The aim is to find the biaxial strain in the (001) plane at which Ta3CrMo2N6 (C2/m) has a mean nearest-neighbour distance of 2.151 Å, within 0.001 Å. The runs were made with PBE in VASP. For this question the available settings are -2.25, -1.5, -0.75 and 0 %. No other values can be computed.

Starting at 0 %, the calculation gives 2.162 Å. It is known that stretching a crystal usually moves its atoms apart. As the value obtained so far is too high, the search moves to -1.5 %, and the result there is 2.151 Å. The result lies within the tolerance, and the search stops here.